### A prescribed minimum direct gap for Si3N4 (P6_3/m) and the biaxial strain in the (11-20) plane required to reach it

The biaxial strain in the (11-20) plane at which the minimum direct gap of Si3N4 (P6_3/m) attains 4.27 eV, to within 0.02 eV, is to be determined. For this purpose, calculations are carried out with PBEsol using CP2K. The settings open to calculation are restricted to -0.8, 0, +0.8 and +1.6 %.

The search is begun at 0 %, where 4.37 eV is obtained. This value is too high. Since a single run does not show in which direction to proceed, a second run is made at -0.8 %. It gives 4.48 eV. A straight line drawn through the last two points meets the target at about +0.73 %. The next run is carried out at the nearest available setting, +0.8 %, with the result 4.27 eV. This is within the tolerance, and the search ends.

All runs described in the preceding paragraphs are collected in the following table, in the order in which they were performed.

```
strain (%)  minimum direct gap (eV)
0                              4.37
-0.8                           4.48
0.8                            4.27
```